Screening crystals that contain caesium by effective electron mass

One at a time, candidates from 11 crystals that contain caesium are calculated with vdW-DF-cx in SIESTA 5.4.2 until one shows an effective electron mass of 0.33 mₑ, within 0.01 mₑ.

Previous calculations provide the band gap for all candidates.

\begin{tabular}{lrr}
\hline
candidate & structure & band gap (eV) \\
\hline
Cs2SnCl6 & Fm-3m & 2.185 \\
Cs2Y2Hg2Se5S & Amm2 & 1.600 \\
CsYHgS3 & Cmcm & 2.116 \\
Cs2Y2Hg2SeS5 & Amm2 & 1.956 \\
CsPbCl3 & cubic perovskite & 2.031 \\
Cs2NaYF6 & Fm-3m & 7.188 \\
CsYHgSe3 & Cmcm & 1.539 \\
CsPbI3 & cubic perovskite & 1.285 \\
Cs4ZnHgCl8 & Pm & 3.134 \\
Cs5Br2Cl3 & Cmmm & 5.104 \\
Cs3RbCl4 & Im-3m & 5.338 \\
\hline
\end{tabular}

The choice of candidates rests on earlier results for crystals that contain caesium: in these, a larger band gap usually comes with a larger effective electron mass.

The calculation for the first candidate, Cs2Y2Hg2Se5S, yields 0.25 mₑ. Too low a result calls for a larger band gap. The choice falls on Cs2SnCl6, whose band gap is 2.185 eV, and it gives 0.54 mₑ. By a linear estimate, a band gap of about 1.761 eV should meet the target. Among the remaining crystals, Cs2Y2Hg2SeS5 lies nearest with 1.956 eV. Its result is 0.30 mₑ. The result is too low. The next candidate therefore has a larger band gap: CsYHgS3, at 2.116 eV, which gives 0.33 mₑ. The result agrees with 0.33 mₑ within the tolerance, which identifies this crystal as the one sought.